This section concerns the biaxial strain in the (0001) plane needed for the mean nearest-neighbour distance of Zn2SeS (P3m1) to reach 2.3521 Å, within a tolerance of 0.0010 Å. I ran PBEsol calculations in Quantum ESPRESSO 7.5 at successive settings. Calculations can be carried out only at the following settings: -1, 0, +1 and +2 %.

The initial calculation at 0 % resulted in 2.3560 Å. It is known that stretching a crystal usually moves its atoms apart. As my value so far was too high, I moved to −1 %, where the calculation gave 2.3489 Å. No available setting reached the target. The neighbouring settings −1 % and 0 % gave results on either side of 2.3521 Å, but neither fell within the tolerance. The closer of the two was −1 %, with 2.3489 Å, and a linear interpolation between them places the target at about −0.5 %.